For TiO2 (I4_1/amd), the task is to find the biaxial strain in the (100) plane at which the density equals 3.85 g/cm³ to within 0.01 g/cm³. The runs below are PET-OMAD-S calculations done in UPET 0.3.1. Calculations are available at -1.5, 0, +1.5 and +3 % and at no other settings.

The first run, at 0 %, gives 3.91 g/cm³. At this point the value is too high. It is known that stretching a crystal usually lowers its density, so the search moves to +3 %. The result there is 3.78 g/cm³. From the last two runs, a linear estimate gives about +1.4 %. The run at +1.5 %, the nearest setting available, yields 3.85 g/cm³. With this result close enough to 3.85 g/cm³, the search ends after three runs.

The runs discussed above are gathered in the following table, listed in the order they were carried out.

```
strain (%)  density (g/cm³)
0                      3.91
3                      3.78
1.5                    3.85
```